Out of 11 crystals of two elements, one with a maximum lasting d-shell moment of 0.681 μB is sought, within 0.070 μB. Each candidate is calculated in turn with PBEsol+DMFT in w2dynamics 1.1.5 on the bands of Quantum ESPRESSO 7.5. Before these calculations, the structures had been relaxed with PBEsol. DMFT describes the paramagnet at 600 K. For each candidate, the maximum instantaneous d-shell moment is already known from previous calculations. The table lists these values.

```
candidate           max. instantaneous moment of a d shell (μB)
Cr3Pt (Pm-3n)                                             2.125
Fe6Si (R-3m)                                              2.442
MoAs (NiAs type)                                          1.737
Ti3Sn (Pm-3n)                                             1.694
NiBr3 (R-3c)                                              1.145
Ti3In (Pm-3n)                                             1.681
Mn3Ga (Cu3Au type)                                        2.603
Fe5Co (P-62m)                                             1.872
Mn8N (Fm-3m)                                              2.454
CrN (I4/mmm)                                              2.923
NbFe3 (Cu3Au type)                                        1.913
```

For crystals of two elements, earlier results show that the maximum lasting d-shell moment is mostly larger where the maximum instantaneous d-shell moment is larger. This helps in choosing which candidate to try.

First comes CrN, with a maximum lasting d-shell moment of 2.678 μB.

That is too high, so the next candidate has a smaller maximum instantaneous d-shell moment: MoAs, with 1.737 μB. It gives 0.107 μB.

By a linear estimate from the last two results, the target lies near a maximum instantaneous d-shell moment of 2.002 μB. The closest candidate left is NbFe3 (1.913 μB). It gives 0.766 μB.

A straight line through the last two results puts the target at a maximum instantaneous d-shell moment of about 1.890 μB. Of the remaining candidates, Fe5Co comes nearest, with 1.872 μB, and gives 0.395 μB.

The search ends without a match. Based on the results so far and the rule that guided the search, the wanted crystal should have a maximum instantaneous d-shell moment between 1.872 μB and 1.913 μB. None of the untried candidates falls in that range. The closest result was that of NbFe3, at 0.766 μB.